Screening crystals of space group Cm that contain phosphorus for a target bulk modulus

Among 11 crystals of space group Cm that contain phosphorus, which one has a bulk modulus of 63.72 GPa, to within 2.00 GPa? Candidates are calculated one after the other with MACE-MPA-0 in MACE.

The mean nearest-neighbour distance of each candidate is known from earlier calculations and is listed below.

| candidate | mean nearest-neighbour distance (Å) |
|---|---|
| Al2Ga4Sb2AsP3 | 2.4463 |
| Ga3In2As3P2 | 2.4688 |
| Al4Sb2AsP | 2.4817 |
| Al6AsPN4 | 2.0063 |
| Ga3InSb3P | 2.5627 |
| Ga2In4As5P | 2.5324 |
| Al8As7P | 2.4509 |
| Ga5In3SbAsP6 | 2.4579 |
| Ga2In2Sb3P | 2.6033 |
| Al5AsP2N2 | 2.0742 |
| Ga3In3AsP5 | 2.4554 |

The selection of candidates is guided by earlier results for crystals of space group Cm that contain phosphorus, in which a larger mean nearest-neighbour distance mostly goes with a lower bulk modulus.

The search begins with Al5AsP2N2. Its bulk modulus is calculated to be 106.20 GPa. As the result is too high, a candidate with a larger mean nearest-neighbour distance is taken next. For Al2Ga4Sb2AsP3 (2.4463 Å), the calculation gives 69.91 GPa. The straight line through the two latest results reaches the target at a mean nearest-neighbour distance near 2.5098 Å. Ga2In4As5P, whose mean nearest-neighbour distance of 2.5324 Å is the closest among those left, gives 57.15 GPa. A straight line through the last two results places the target at a mean nearest-neighbour distance of about 2.4881 Å. Of the remaining candidates, Al4Sb2AsP comes closest, at 2.4817 Å, and gives 65.44 GPa. With this result the search is complete after four runs. The crystal matches 63.72 GPa within the tolerance.